**A target electron affinity among films that contain zinc**

Candidates: 11 films that contain zinc. Target electron affinity: 4.74 eV, within 0.08 eV. Method: PBEsol in Quantum ESPRESSO, one candidate at a time. The table lists the band gap for each candidate. The values come from earlier calculations.

| candidate | crystal structure | film | band gap (eV) |
|---|---|---|---|
| Zn4TeS3(11-20) | P3m1 | 3.9 Å | 2.904 |
| Zn2SeS(010) | Pmc2_1 | 20.2 Å | 1.640 |
| MgZnCd2O4(11-20) | P3m1 | 8.5 Å | 0.821 |
| ZnBeGeSnP4(100) | I-4 | 13.5 Å | 0.159 |
| ZnSnO3(001) | C2/m | 17.7 Å | 1.337 |
| Zn3W3S4O8(001) | – | 7 Å, S at the surface | 1.856 |
| Mg2ZnSnO4(110) | I4mm | 8.7 Å | 2.009 |
| Zn2HgTe2Se(11-20) | P3m1 | 8.6 Å | 1.249 |
| Zn3Te2S(11-20) | P3m1 | 4.1 Å | 2.570 |
| Zn3Hg3Te2Se4(100) | – | 11 Å, Te at the surface | 0.454 |
| ScZnAlO4(11-20) | R3m | 8.1 Å | 2.505 |

For films that contain zinc, band gap and electron affinity tend to move in opposite directions. Earlier results show a larger band gap mostly paired with a smaller electron affinity. This steers the choice. The search starts with Zn2SeS(010). The result is 4.02 eV. The result is too low. Next is Zn2HgTe2Se(11-20), with a smaller band gap (1.249 eV). It gives 3.96 eV. The rule of thumb fails for Zn2HgTe2Se(11-20). The result moved away from the target. The band gap is only a partial guide. Since the value is too low, we pick MgZnCd2O4(11-20), whose band gap is smaller at 0.821 eV. The result is 4.77 eV. This crystal fits the requirement. No further candidates are needed.